Target: a band gap of 1.3 eV within 0.1 eV, among 11 films that contain nitrogen. Each candidate is calculated in turn with PBEsol in VASP 6.6.1. Below are the mean nearest-neighbour distances of all candidates, as calculated earlier.

| candidate | crystal structure | film | mean nearest-neighbour distance (Å) |
|---|---|---|---|
| HfWN2O2(010) | Pc | 10.1 Å | 1.9206 |
| AlIn2N3(110) | – | 11 Å, Al at the surface | 2.0081 |
| Sc2AlN3(001) | Immm | 4.6 Å | 2.0823 |
| SiGeN2O(010) | Cm | 6.0 Å | 1.6840 |
| Zr2N(001) | rutile | 8.2 Å | 2.1602 |
| InN(10-10) | wurtzite | 9.2 Å | 2.0943 |
| Zr2HfCN2(10-10) | P-3m1 | 11.2 Å | 2.1703 |
| ScGaN2(11-20) | P3m1 | 5.0 Å | 1.9292 |
| LaCN2Cl(010) | P2_1/m | 8.0 Å | 1.7841 |
| B3P2N(100) | Imm2 | 6.0 Å | 1.6378 |
| Al4PN3(11-20) | P3m1 | 8.2 Å | 1.9084 |

Earlier results for films that contain nitrogen show that a larger mean nearest-neighbour distance mostly goes with a smaller band gap. This guides the choice of candidates.

Candidate 1 is Zr2N(001), with a band gap of 0.0 eV.

Since the result falls short, the next pick has a smaller mean nearest-neighbour distance: HfWN2O2(010) at 1.9206 Å, yielding 2.1 eV.

A straight line through the last two results gives a mean nearest-neighbour distance of about 2.0119 Å. The nearest candidate left, AlIn2N3(110) with 2.0081 Å, gives 0.3 eV.

By a straight line through the last two results, the target lies near a mean nearest-neighbour distance of 1.9595 Å. ScGaN2(11-20), at 1.9292 Å, comes nearest and gives 1.5 eV.

The results and the search rule point to a mean nearest-neighbour distance between 1.9292 Å and 2.0081 Å. No untried candidate falls inside that range, so the search stops here. The closest was ScGaN2(11-20), at 1.5 eV.